MgZn4O5 (Cm): biaxial strain in the (100) plane needed for a chosen mean nearest-neighbour distance

Target: a mean nearest-neighbour distance of 1.9471 Å for MgZn4O5 (Cm), within 0.0009 Å, to be reached by adjusting the biaxial strain in the (100) plane. Runs use rigid-ion Morse in LAMMPS. Calculations are available at -3.6, -2.4, -1.2 and 0 % and at no other settings.

First run at 0 % gives 1.9648 Å. Current result too high, and stretching a crystal usually moves its atoms apart, so the search moves to -2.4 %. Result: 1.9524 Å.

Following a straight line through the last two runs, about -3.4 % should hit the target. At -3.6 %, the nearest setting available, the result is 1.9477 Å. Target reached within the tolerance after three runs, so no further runs are needed.